A crystal with an effective hole mass of 2.7 mₑ, within 0.1 mₑ, was searched for among 13 crystals of space group Cm that contain oxygen. To this end, the effective hole mass was computed with CP2K, using PBE, for one candidate at a time.

For each candidate, the band gap obtained in earlier calculations is summarized in the table below.

\begin{tabular}{lr}
\hline
candidate & band gap (eV) \\
\hline
Li4SiGeO6 & 4.0 \\
Zn3CdO4 & 0.3 \\
Zn6Al3GaO12 & 1.5 \\
Lu2SiGeO7 & 4.2 \\
Al3BiO6 & 0.4 \\
Zn4CdO5 & 0.3 \\
NbVO5 & 1.8 \\
Y2ScNbO7 & 4.2 \\
ZnSnO2 & 1.0 \\
MgZnCdO3 & 0.9 \\
Al2Ga2GeO8 & 2.6 \\
Al3InO6 & 1.2 \\
TiSiN2O & 2.0 \\
\hline
\end{tabular}

For crystals of space group Cm that contain oxygen, earlier results indicate that the effective hole mass is mostly larger when the band gap is larger. This relation was applied in selecting the candidates. The calculation for Al3BiO6, chosen as the first candidate, yielded 2.3 mₑ. The result lay below the target. Accordingly, a candidate with a larger band gap was selected, namely MgZnCdO3 (0.9 eV), which gave 0.6 mₑ. With MgZnCdO3, the result departed from the target despite the rule of thumb, so the band gap is evidently not decisive on its own. The search was then continued. A crystal with a larger band gap was required, since the result was too low. For Li4SiGeO6, with 4.0 eV, the calculation yielded 2.8 mₑ. Agreement within the tolerance was thereby obtained, and the search among the crystals was ended after three runs.